The share of Si replaced by Al at which Ti3PtSi4 (Pm) reaches a target lattice parameter c

The aim is to find the share of Si replaced by Al at which the lattice parameter c of Ti3PtSi4 (Pm) reaches 6.3261 Å, to within 0.0090 Å. The lattice parameter c is calculated with PBEsol in VASP. Calculations are available only at the following settings: 0, 6.25, 12.5 and 25 %.

The first run, at 25 %, gives 6.1557 Å. The search proceeds to 12.5 % and obtains 6.2245 Å. This follows from the first run, made at the edge of the range, having returned too low a value, which left only one side to explore. The change was in the right direction but too small. Going on to 0 % gives 6.3292 Å. This value is acceptable, being within the tolerance, and the search concludes with three runs in all.

All of the runs mentioned so far are collected below, in the sequence in which they were made.

| share replaced (%) | c (Å) |
|---|---|
| 25 | 6.1557 |
| 12.5 | 6.2245 |
| 0 | 6.3292 |